Which of 10 crystals that contain oxygen has a formation energy of -2.98 eV/atom, within 0.10 eV/atom? We calculate the formation energy with vdW-DF2 in VASP 6.6.1, one candidate at a time. We know the volume per atom of each candidate from earlier calculations, and the table shows these values.

| candidate | structure | volume per atom (Å³) |
|---|---|---|
| Sr2ScNbO6 | Fm-3m | 14.07 |
| Rb2K2Br2O | I4/mmm | 34.76 |
| CO2 | Pa-3 | 14.43 |
| Al2O3 | R-3c | 9.02 |
| CSO | R3m | 21.60 |
| BaW2O6 | P-31m | 16.47 |
| Al2O3 | Cmc2_1 | 13.80 |
| SeCO | R3m | 24.44 |
| NaTi2O4 | Pnma | 11.13 |
| Sr2LaNbO6 | Fm-3m | 16.86 |

Among crystals that contain oxygen, a larger volume per atom mostly goes with a higher formation energy, as earlier results show. The search uses this to choose its candidates.

The search starts with Al2O3 (Cmc2_1), whose formation energy comes out as -3.44 eV/atom.

Too low, so we pick a crystal with a larger volume per atom, namely Sr2LaNbO6 at 16.86 Å³. It yields -3.33 eV/atom.

A linear estimate gives a volume per atom of about 26.60 Å³. SeCO comes nearest among the remaining candidates, with 24.44 Å³, and its result is -0.53 eV/atom.

Too high, so we pick a crystal with a smaller volume per atom, namely CSO at 21.60 Å³. It yields -0.80 eV/atom.

The search ends here without a match. The results so far, together with the rule that guides the search, place the wanted crystal at a volume per atom between 16.86 Å³ and 21.60 Å³, but none of the untried candidates falls in that range. The closest result is that of Sr2LaNbO6, at -3.33 eV/atom.